# Tuning the volume per atom of HfTi3O8 (Cm) through the biaxial strain in the (100) plane

The aim is to find the biaxial strain in the (100) plane at which the volume per atom of HfTi3O8 (Cm) equals 12.54 Å³ to within 0.02 Å³. I use PBEsol calculations carried out with the unnamed plane-wave code. The settings available to me were -2, -1, 0, +1 and +2 %, and I have no results in between.

I begin at 0 %, where I find 12.46 Å³. At this point my result was too low. It is known that stretching a crystal usually gives it more volume, so the next setting I chose was +1 %, and it yielded 12.55 Å³. The result agrees with 12.54 Å³ within the tolerance, which concluded the search. In total I made two runs. An interpolation between the runs places exactly 12.54 Å³ near +0.89 %.